An elastic constant C11 of 55.96 GPa, within 5.00 GPa, is wanted from one of 12 crystals of space group P4mm that contain arsenic. Calculations with MACE-MPA-0 in MACE test the candidates one after another.

We already know the volumes per atom from earlier calculations. They are:

| candidate | volume per atom (Å³) |
|---|---|
| Li2Fe2AsP | 13.92 |
| Mn2Cu2SbAs | 16.11 |
| Th2AsIO2 | 21.09 |
| Ba2ZrHfAs4 | 31.40 |
| LiZnFe2As2 | 14.43 |
| K2Ca2SbAs | 35.54 |
| NaLiFe2As2 | 15.79 |
| Li4Fe4BiAs3 | 15.52 |
| Mg2Pb3As3 | 25.00 |
| Ta4AsBr | 22.01 |
| BaNi2AsP | 19.34 |
| Cu4AsP | 13.83 |

A guide for crystals of space group P4mm that contain arsenic: when the volume per atom is larger, the elastic constant C11 is mostly lower. Earlier results show this.

K2Ca2SbAs is tried first. Its elastic constant C11 is 46.90 GPa.

Since the value is too low, the next candidate has a smaller volume per atom. That is Ba2ZrHfAs4, with 31.40 Å³. Its result is 36.41 GPa.

Ba2ZrHfAs4 breaks the rule, since its result moved away from the target. The volume per atom alone does not decide. We continue. Since the value is too low, the next candidate has a smaller volume per atom. That is Mg2Pb3As3, with 25.00 Å³. Its result is 57.35 GPa.

So this crystal is the one. The search took three runs.